### How to find the isotropic strain that gives ZrSe2 (CdI2 type) a wanted volume per atom

Using PBEsol in the unnamed plane-wave code, we calculate the volume per atom of ZrSe2 (CdI2 type) at several settings of the isotropic strain, looking for the one that gives 21.5 Å³ within 0.1 Å³. Runs are available at -3, -2.5, -2, -1.5, -1, -0.5, 0, +0.5, +1, +1.5, +2 and +2.5 % and at no other settings.

A first calculation at +1.5 % yields 23.6 Å³. Our current value is too high. Because a stretched lattice has more volume per atom, the next run uses -0.5 %, and the result is 22.2 Å³. The straight line through our last two points crosses the target near -1.50 %. Running at -1.5 %, the closest setting, gives 21.6 Å³. That is within the tolerance, and no further runs are needed.